Here the task is to tune the biaxial strain in the (100) plane until the minimum direct gap of In2O3 (C2/m) is 1.52 eV, within 0.01 eV. The runs are done with r2SCAN in VASP. You can only run the calculation at the following settings: -2, -1, 0, +1 and +2 %.

We start at 0 % and get 1.57 eV.

Too high so far. Since one run says nothing about the direction, we add a run at +1 %. It gives 1.55 eV.

A linear estimate based on the last two runs points to about +2.5 %. We take the nearest available setting, +2 %, which gives 1.52 eV.

We are within the tolerance now, so the search stops here after three runs.